At which pressure does the volume per atom of SrHfP2 (R-3m) come to 21.23 Å³, within a tolerance of 0.02 Å³? Calculations with LDA, carried out in VASP, are used to answer this. Runs were possible at 0, 0.5, 1, 1.5 and 2 GPa only, and the discussion below is confined to these settings.

At 0 GPa, the initial calculation yields a value of 21.36 Å³. At 0.5 GPa, the calculation gives 21.24 Å³. This setting was selected because the preceding value was too high and because pressure lowers the volume per atom. This lies within the tolerance, and the search therefore ends after two runs.